### Matching a required mean nearest-neighbour distance within crystals of 5 elements

Among 16 crystals of 5 elements, one with a mean nearest-neighbour distance of 1.972 Å, within 0.050 Å, is sought. Calculations use r2SCAN+D3(BJ) in the unnamed plane-wave code, one candidate per run. The table below gives the mean atomic mass of every candidate, which is known beforehand.

| candidate | structure | mean atomic mass (u) |
|---|---|---|
| MgZnCd2TeSe3 | P1 | 84.88 |
| PTeH2C8F3 | P-1 | 20.91 |
| ZnH10C10N2Cl4 | P2_1/c | 13.53 |
| H3Se2C4NO | P-1 | 21.73 |
| ZnH10C10N2F4 | P2_1/c | 11.10 |
| Na2Li2Ta3NbO12 | R3 | 44.38 |
| ZnGaIn3CdO8 | R3m | 51.43 |
| AlGa2Au3Se3S3 | Cm | 90.87 |
| BaCaAlRuO6 | F-43m | 40.15 |
| AlGaB10As2N10 | P1 | 20.61 |
| Al3In3SbAs3P2 | P31m | 69.49 |
| AlGa2Tl3Se3S3 | Cm | 92.72 |
| PtH12C12N2Cl4 | P-1 | 16.81 |
| AsH2C8SF3 | P-1 | 17.47 |
| BeCu2GeTe2Se2 | C2 | 77.73 |
| GaAg2BSeS3 | P1 | 58.93 |

Within crystals of 5 elements, earlier results link a higher mean atomic mass to a larger mean nearest-neighbour distance in most cases. The selection relies on this.

Candidate 1: GaAg2BSeS3. Result: 2.143 Å. Since the value exceeds the target, ZnGaIn3CdO8 is chosen next for its lower mean atomic mass of 51.43 u. Result: 2.055 Å. From a straight line through the two latest results, the target corresponds to a mean atomic mass of about 44.36 u. The next candidate is Na2Li2Ta3NbO12, at 44.38 u, with a result of 1.968 Å. This crystal is the one sought. The search is complete.